Calculations with PBE in SIESTA 5.4.2 were run on one candidate at a time to find which of 9 crystals of space group Cm had a density of states near the Fermi level of 0.54 states/eV per atom, within 0.04 states/eV per atom. Structural relaxation had been done earlier with PBEsol, and those structures were used as input.

The candidates and their known mean atomic mass were as follows.

```
candidate   mean atomic mass (u)
LaTi2BiO6                  53.96
CoRu                       80.00
AlB4Sb2N3                  35.58
In2SbAs                   106.58
NiPtRu2                   113.98
AlB4As2N3                  26.21
AlB4P2N3                   17.42
Zr2HfNb2N5                 61.68
CrW2MoN4                   71.46
```

In earlier results for crystals of space group Cm, a higher density of states near the Fermi level was mostly found where the mean atomic mass was higher. This trend guided the search.

For the first candidate, AlB4Sb2N3, the calculated density of states near the Fermi level was 0.23 states/eV per atom. To bring the value up toward the target, Zr2HfNb2N5 was taken next for its higher mean atomic mass of 61.68 u. The result was 0.31 states/eV per atom. The result was below the target, so the next candidate had a higher mean atomic mass. This was CoRu (80.00 u), which gave 1.26 states/eV per atom. A straight line through the last two results gave about 66.12 u for the mean atomic mass at the target. The candidate left closest to this was CrW2MoN4, at 71.46 u, and it gave 0.56 states/eV per atom. The tolerance was met with this crystal, and the search ended.